Goal: an electron affinity of 4.09 eV, within 0.06 eV, among 11 films with (010) faces. Method r2SCAN, program GPAW, one crystal per run. Structures relaxed beforehand with PBE.

Band gap for each candidate, from earlier calculations:

| candidate | crystal structure | film | band gap (eV) |
|---|---|---|---|
| Ga3As2P(010) | Imm2 | 12.0 Å | 1.34 |
| HfTiS4(010) | Pc | 12.4 Å | 1.18 |
| GaAlP2(010) | Pmc2_1 | 20.2 Å | 1.68 |
| B5P3N2(010) | Imm2 | 14.8 Å | 0.19 |
| LiBC5(010) | Amm2 | 11.5 Å | 0.33 |
| AlGa5As6(010) | Cm | 18.3 Å | 1.21 |
| Li2ZrO3(010) | C2/c | 13.6 Å | 3.37 |
| Ga4SbAs2P(010) | Cm | 8.2 Å | 1.28 |
| Ga5SbAs4(010) | Cm | 8.3 Å | 1.37 |
| AlGa2N3(010) | Imm2 | 19.1 Å | 2.52 |
| Ga3AlN4(010) | Cm | 6.4 Å | 2.43 |

Among films with (010) faces, those with a larger band gap have mostly had a smaller electron affinity in earlier results, so the search uses band gap as a guide.

The first candidate, AlGa2N3(010), gives 3.61 eV.

Below target, so smaller band gap next: GaAlP2(010), band gap 1.68 eV, gives 4.05 eV.

This is the crystal sought. Search closed.